This section determines the pressure at which SiGe2 (Imm2) attains a mean nearest-neighbour distance of 2.3166 Å, within 0.0030 Å, using LDA calculations carried out in CP2K. Calculations are available at 0, 2, 4 and 8 GPa and at no other settings.

The search opens with a run at 0 GPa, which gives 2.3786 Å. It is known that pressure usually brings the atoms closer together. Given a value that is too high, the search turns to 2 GPa, where the result is 2.3606 Å. According to a straight line through the two most recent results, the target lies at about 6.9 GPa. Since the nearest setting available is 8 GPa, the next run is made there and gives 2.3157 Å. With this result inside the tolerance, the search stops here, having taken three runs.